### Matching a wanted formation energy across crystals of space group C2/m

We search 14 crystals of space group C2/m for a formation energy of −2.460 eV/atom, allowing 0.070 eV/atom. One candidate at a time is calculated with SevenNet-l3i5+D3(BJ) in SevenNet 0.13.0. Earlier calculations give the mean nearest-neighbour distance of each candidate:

| candidate | mean nearest-neighbour distance (Å) |
|---|---|
| Hg3Bi2S2Cl8 | 2.6124 |
| ScGaCu2O4 | 1.8921 |
| SbAsTe2S | 2.6513 |
| ScInN2 | 2.2758 |
| LaTaSn2O6 | 2.0951 |
| Sc4AlN5 | 2.1633 |
| YSc2In2N5 | 2.2699 |
| Li2LuBiS4 | 2.6445 |
| Y2SiGeO7 | 1.7941 |
| Hg3Sb2S2Cl8 | 2.5207 |
| SiGe3O8 | 1.8299 |
| YScN2 | 2.2855 |
| YSc4N5 | 2.2195 |
| AlGaO3 | 1.8115 |

The choice of candidate rests on a trend from earlier results for crystals of space group C2/m. Those with a larger mean nearest-neighbour distance mostly show a higher formation energy.

The calculation for SiGe3O8, the first candidate, gives −1.957 eV/atom. This is too high, so the next candidate has a smaller mean nearest-neighbour distance: Y2SiGeO7, at 1.7941 Å. It gives −2.967 eV/atom. Too low, so we move to a larger mean nearest-neighbour distance. For AlGaO3, with 1.8115 Å, the result is −2.481 eV/atom. This crystal is the one sought, and the search ends.